Solution: the share of Ga replaced by Al needed for a given lattice parameter a of GaAs (zinc blende)

Problem: find the share of Ga replaced by Al for which the lattice parameter a of GaAs (zinc blende) is 5.721 Å, within 0.001 Å. Method: calculations with PBEsol, carried out in CP2K 2026.2. The available settings are 0, 25, 50, 75 and 100 %, and no other values can be run.

The first run, at 0 %, gives 5.705 Å. Next comes 25 %, which gives 5.712 Å. It is chosen because the first run, made at the extreme setting, gave a value that was too low, so only settings on the opposite side are left to try. The linear estimate from the last two runs is about 57 %. The closest setting we can use is 50 %, and there the result is 5.719 Å. The result improved without reaching the target. Continuing in the same direction to 75 % yields 5.725 Å. Since 50 % and 75 % are neighbouring settings whose results enclose the target of 5.721 Å, and neither result falls within the tolerance, no available setting meets the target. We report 50 %, which comes closest with 5.719 Å. A straight line between the two results puts the target at about 58 %.